The maximum atomic spin moment is to be calculated, candidate by candidate, for 9 crystals that contain yttrium until one matches 7.0 μB within 0.2 μB. All runs use PBEsol in FLEUR. These calculations start from structures relaxed with PBE.

Previous calculations provide the following values of density of states near the Fermi level for the candidates:

\begin{tabular}{lr}
\hline
candidate & DOS within 0.2 eV of the Fermi level (states/eV per atom) \\
\hline
LaYFe2O6 (P4/mmm) & 0.5 \\
SmY2ClO4 (P4/mmm) & 0.7 \\
YFeO3 (cubic perovskite) & 0.5 \\
ErY (WC type) & 8.9 \\
YTiAl2O6 (P-3m1) & 0.3 \\
GdYAs2 (R-3m) & 0.1 \\
Y2MnFeO6 (Fm-3m) & 0.3 \\
Y4MgScFe2 (R-3m) & 1.7 \\
GdYP2 (R-3m) & 0.1 \\
\hline
\end{tabular}

For crystals that contain yttrium, a smaller maximum atomic spin moment has mostly been found together with a higher density of states near the Fermi level, and the selection relies on this. The search begins with Y2MnFeO6. Its calculated maximum atomic spin moment is 3.3 μB. The result falls short of the target. We turn to GdYAs2, whose density of states near the Fermi level is lower at 0.1 states/eV per atom, and obtain 7.0 μB. This is the crystal sought, and the search ends after two runs.